Finding a suitable band gap among crystals that contain germanium

We have 14 crystals that contain germanium and want one with a band gap of 5.28 eV, within 0.20 eV. The band gap is calculated for one candidate at a time, with HSE06@PBE using GPAW. These calculations start from structures that had been relaxed with LDA, not with the method used for the values themselves. The mean atomic mass is already known for every candidate and is listed in the table below.

| candidate | structure | mean atomic mass (u) |
|---|---|---|
| MgZnGe2O6 | R3 | 33 |
| Ge3SnO8 | C2/m | 39 |
| HfGeO4 | I-4m2 | 53 |
| Zr2GeSnO8 | Immm | 42 |
| Zr2GeO6 | Immm | 39 |
| SiGeSn6O16 | Pmmm | 45 |
| MgGeO3 | R-3 | 29 |
| ZrHfSiGeO8 | I-4m2 | 42 |
| YNbSiGeS8 | I-4m2 | 45 |
| Ge3TeSeS | P3m1 | 76 |
| Na4SiGeO6 | Cm | 24 |
| Hf2GeSnO8 | Immm | 56 |
| ZnAg2GeS4 | I-4 | 60 |
| CsGe3P3 | Pmc2_1 | 63 |

The choice is guided by earlier results for crystals that contain germanium. In these, a higher mean atomic mass mostly comes with a smaller band gap.

First we calculate SiGeSn6O16 and obtain 3.23 eV. That is too low, so the next candidate should have a lower mean atomic mass: MgZnGe2O6, at 33 u. It gives 5.16 eV. This matches the target within the tolerance, so this crystal is the one we were looking for.